Among 12 crystals of space group P6_3/mmc, one with a density of 4.956 g/cm³, within 0.300 g/cm³, was searched for by calculating candidates one by one with GFN1-xTB in tblite 0.8.0.

Already known for all candidates, the mean atomic mass is shown below.

| candidate | mean atomic mass (u) |
|---|---|
| Rh | 103 |
| CuBr | 72 |
| Co2Si | 49 |
| AgCl | 72 |
| SiC | 20 |
| NiSi | 43 |
| Ru | 101 |
| Pd | 106 |
| Co3Si | 51 |
| WS2 | 83 |
| VC | 31 |
| Ge | 73 |

The choice of the next candidate was based on earlier results for crystals of space group P6_3/mmc, in which a higher mean atomic mass mostly accompanies a higher density. The first candidate, Co2Si, gives a density of 7.409 g/cm³. Being too high, the value calls for a lower mean atomic mass. For VC, with 31 u, the result is 5.130 g/cm³. This crystal is therefore the one sought, and the search ended after two runs.